Which of the 13 films that contain titanium reaches a net spin moment per atom of 0.09 μB, within 0.01 μB? We answer this by calculating candidates one at a time with r2SCAN in the unnamed plane-wave code. The crystal structures were relaxed beforehand with PBEsol, a different method from the one used for these values.

Earlier calculations already give the density of states near the Fermi level for every candidate. These values are collected here.

```
candidate         crystal structure                     film  DOS within 0.2 eV of the Fermi level (states/eV per atom)
Zr3TiW2C6(11-20)                  –   9 Å, Ti at the surface                                                       0.33
Ti3O5(001)                     Cmcm                    9.9 Å                                                       0.35
ZrTi3CrN5(110)                 I4mm                    8.6 Å                                                       0.33
TiRuO4(010)                       –   13 Å, O at the surface                                                       0.34
Ti2Co3Pt3(111)                    –   8 Å, Pt at the surface                                                       0.68
Ti3Mn3Sn2(0001)                   –   8 Å, Ti at the surface                                                       0.80
Ti2Nb2SO7(100)                    –   13 Å, S at the surface                                                       0.36
Ti2Ta4C3(10-10)                   –   8 Å, Ti at the surface                                                       0.48
ZrTiCoSi2(100)                I-4m2                    5.6 Å                                                       0.49
TiVGe4(110)                    F222                    8.5 Å                                                       0.46
Ti2Nb2SeO7(100)                   –  13 Å, Se at the surface                                                       0.35
Ti3CrN4(010)                   C2/m                    5.9 Å                                                       0.38
Zr2Ti2VN5(010)                 Imm2                    4.4 Å                                                       0.51
```

Within films that contain titanium, earlier results link a higher density of states near the Fermi level to a larger net spin moment per atom in most cases. This relation shapes the choice of candidates. Our first calculation was for Ti2Co3Pt3(111). Its net spin moment per atom is 0.41 μB. Since the value is too high, we picked Ti2Ta4C3(10-10), which has a lower density of states near the Fermi level of 0.48 states/eV per atom. The result is 0.26 μB. The result is above the target, which points to a crystal with a lower density of states near the Fermi level. Next is Ti3O5(001) (0.35 states/eV per atom), giving 0.05 μB. This falls short of the target. A candidate with a higher density of states near the Fermi level is needed, and Ti3CrN4(010), with a density of states near the Fermi level of 0.38 states/eV per atom, gives 0.38 μB. Too high. We therefore moved to a lower density of states near the Fermi level and took Ti2Nb2SO7(100), with 0.36 states/eV per atom. It yields 0.09 μB. This crystal is the one we were looking for, so the search stops here.